Goal: among 11 films that contain cadmium, one with a band gap of 2.207 eV, within 0.090 eV. The band gap is calculated per candidate with PBEsol in SIESTA. Previous calculations provide the mean nearest-neighbour distance of each candidate. The table lists them.

| candidate | crystal structure | film | mean nearest-neighbour distance (Å) |
|---|---|---|---|
| InCd3(010) | Immm | 8.3 Å | 2.947 |
| MgCdS2(11-20) | P3m1 | 8.2 Å | 2.436 |
| CdHgTeS(11-20) | P3m1 | 6.6 Å | 2.577 |
| LiCd(111) | Fd-3m | 7.6 Å | 2.793 |
| SrCdSi3(100) | I4mm | 7.0 Å | 2.652 |
| ZnCdPF(11-20) | P-6m2 | 4.0 Å | 2.285 |
| CdSb(010) | Pbca | 8.4 Å | 2.800 |
| CdSnTeSe(11-20) | R3m | 6.4 Å | 2.753 |
| La2CdRh2(100) | P4/mbm | 11.4 Å | 2.780 |
| MgCdSe2(11-20) | P3m1 | 8.6 Å | 2.572 |
| Ca3Y2Cd15(111) | – | 13 Å, Y at the surface | 3.123 |

Among films that contain cadmium, a larger mean nearest-neighbour distance has mostly gone with a smaller band gap in earlier results. The search uses this to choose candidates.

We start with InCd3(010) and obtain a band gap of 0.000 eV.

We need a higher value and therefore a smaller mean nearest-neighbour distance. The next candidate, MgCdS2(11-20) (2.436 Å), yields 2.616 eV.

A straight line through the last two results puts the target at a mean nearest-neighbour distance of about 2.516 Å. Of those left, MgCdSe2(11-20) comes nearest (2.572 Å), and it gives 2.174 eV.

With this result the target of 2.207 eV is met, and the search among the crystals is complete.